This memo tracks a search: for Na2Se (antifluorite), what strain along [001] under uniaxial stress brings the mean nearest-neighbour distance to 2.9461 Å within 0.0020 Å? Each run uses rSCAN in VASP. The settings available for runs are -3, -1.5, 0, +1.5 and +3 %, and only those.

First up is +3 %, giving 2.9529 Å. So far the result is too high. We know that stretching a crystal usually moves its atoms apart, so that points to 0 % as the next setting. It gives 2.9373 Å.

From the last two runs, a linear estimate lands at about +1.7 %. The closest setting we can use is +1.5 %. Result: 2.9451 Å. Close enough to the target of 2.9461 Å, so we are done after three runs.

The table below lists every run from this memo in the order it was carried out.

| strain (%) | mean nearest-neighbour distance (Å) |
|---|---|
| 3 | 2.9529 |
| 0 | 2.9373 |
| 1.5 | 2.9451 |